Among 11 films with (001) faces, one with an electron affinity of 3.8 eV, within 0.1 eV, is sought. Candidates are calculated one at a time with HSE06@PBE in GPAW. All calculations use structures relaxed earlier with PBEsol. Earlier calculations give the following values of band gap for the candidates:

| candidate | crystal structure | film | band gap (eV) |
|---|---|---|---|
| PbGeO3(001) | C2/m | 6.7 Å | 3.0 |
| PdPtSe4(001) | P2_1/c | 5.9 Å | 1.6 |
| MgGeO3(001) | C2/m | 18.7 Å | 4.4 |
| Si3GeO8(001) | Immm | 9.1 Å | 4.1 |
| LiI(001) | rock salt | 14.8 Å | 5.2 |
| BaSe(001) | rock salt | 16.4 Å | 2.7 |
| CsCl(001) | rock salt | 10.3 Å | 5.9 |
| WPbO4(001) | I4_1/a | 11.9 Å | 4.3 |
| LaNbO4(001) | I4_1/a | 11.5 Å | 5.9 |
| RuSe2(001) | Pa-3 | 5.9 Å | 1.2 |
| CdBiS2Cl(001) | Pnma | 18.8 Å | 1.9 |

For films with (001) faces, earlier results link a larger band gap mostly to a smaller electron affinity. The search uses this to choose candidates.

1. For BaSe(001), the first candidate, the electron affinity is 2.2 eV.
2. Too low, hence a smaller band gap. RuSe2(001), at 1.2 eV, gives 4.2 eV.
3. A linear estimate from the last two results places the target near a band gap of 1.5 eV. The closest remaining candidate is PdPtSe4(001), at 1.6 eV, giving 4.1 eV.
4. To bring the value down, CdBiS2Cl(001) with a larger band gap (1.9 eV) is calculated next: 3.8 eV.

The result is within the tolerance, and this crystal is the one sought.